We look for the pressure that gives YAlInN3 (P4mm) a density of 6.25 g/cm³, within 0.02 g/cm³. Each run is a MACE-MPA-0 calculation in MACE. Runs were possible at a fixed set of settings only. These were 0, 3, 6 and 12 GPa.

We start at 0 GPa. The result is 6.05 g/cm³.

The current value is too low. Here the physics helps, since pressure raises the density. The next setting is therefore 6 GPa. It gives 6.25 g/cm³. The target is reached, and the search ends after two runs.